# Which of the crystals that contain titanium had the wanted density of states near the Fermi level

Which of 12 crystals that contain titanium had a density of states near the Fermi level of 0.61 states/eV per atom, within 0.02 states/eV per atom? The density of states near the Fermi level was calculated for one candidate at a time with PBEsol in Quantum ESPRESSO.

Below are the candidates together with their mean nearest-neighbour distance, as found in earlier calculations.

```
candidate,structure,mean nearest-neighbour distance (Å)
Ti2MnFe,P4/mmm,2.536
Zr3TiN4,R-3m,2.225
TiO,C2/m,2.020
TiAgIr2,P4/mmm,2.724
TiTa2Ru3,P4/mmm,2.678
HfTi,Pmm2,2.790
HfTi2N3,Immm,2.125
TiCo6Mo,P-6m2,2.435
Ti4C3N,Pm-3m,2.134
TiTaSi2,Immm,2.560
Ti2GaN,R3m,2.235
TiTc,CsCl type,2.656
```

This rule held for crystals that contain titanium in earlier results: those with a larger mean nearest-neighbour distance mostly had a higher density of states near the Fermi level. It shaped the order of the search.

The first candidate was TiCo6Mo, with a density of states near the Fermi level of 0.90 states/eV per atom.

Since the value was above the target, HfTi2N3 was tried next, with a smaller mean nearest-neighbour distance of 2.125 Å. The result was 0.39 states/eV per atom.

A straight line through the last two results put the target at a mean nearest-neighbour distance of about 2.259 Å. Of the remaining candidates, Ti2GaN came nearest, with 2.235 Å, and it gave 0.46 states/eV per atom.

Here the trail went cold. The wanted crystal, going by the results and the rule that had shaped the search, needed a mean nearest-neighbour distance between 2.235 Å and 2.435 Å. Every candidate still waiting to be tried fell outside those bounds. Of all the crystals computed, Ti2GaN's value of 0.46 states/eV per atom had been the closest.